Question: which of 11 crystals of space group Imm2 has a transverse speed of sound of 2.9 km/s, within 0.1 km/s? The transverse speed of sound is calculated with MACE-MPA-0 in MACE 0.3.16, one candidate at a time. The mean atomic mass of each candidate is already known:

```
candidate,mean atomic mass (u)
ZnCdNiO3,47
ZrHfTiSiO8,39
Al2CoNi,43
CaMg3CdO5,31
La3Lu,148
TaNb3P4,73
MgZnAl2Ga2O8,29
Al3Ga2AsP4,42
Mg2CdSe2S,59
GaIn2As2P,80
NbVO4,35
```

In earlier results for crystals of space group Imm2, mean atomic masses and transverse speeds of sound mostly move in opposite directions. A higher mean atomic mass thus suggests a lower transverse speed of sound. The search starts with La3Lu, which gives 1.3 km/s. The result is below the target. A lower mean atomic mass is needed, so TaNb3P4 (73 u) comes next and gives 3.8 km/s. Since the value is too high, the next candidate has a higher mean atomic mass: GaIn2As2P, with 80 u. Result: 2.3 km/s. All three runs are done, and none gives the wanted crystal. By the search rule and the results, its mean atomic mass should be between 73 u and 80 u, but no untried candidate falls there. The closest result was 2.3 km/s, for GaIn2As2P.